A wanted basal-plane product of resistivity and mean free path for Ta (bcc): finding the right biaxial strain in the (001) plane

At which biaxial strain in the (001) plane does the basal-plane product of resistivity and mean free path of Ta (bcc) come to 4.292 ×10⁻¹⁶ Ω m², within 0.010 ×10⁻¹⁶ Ω m²? This is found out here by a series of calculations with PBEsol, carried out in the unnamed plane-wave code. Runs are restricted to a fixed set of settings, namely -1.5, -0.75, +0.75 and +1.5 %.

The first run is made at -1.5 %, and a value of 4.008 ×10⁻¹⁶ Ω m² is obtained. The search was started at an extreme setting, and the result came out too low. Only one direction is left open. With -0.75 %, the next run yields 4.056 ×10⁻¹⁶ Ω m². The target has not yet been reached, although the last step went the right way. A run further on, at +0.75 %, gives 4.218 ×10⁻¹⁶ Ω m². From the last two runs, a straight line gives about +1.44 % for the target. The closest available setting, +1.5 %, is chosen, and 4.294 ×10⁻¹⁶ Ω m² is found. The difference from the target, 4.292 ×10⁻¹⁶ Ω m², is now within the tolerance, so the search can be ended.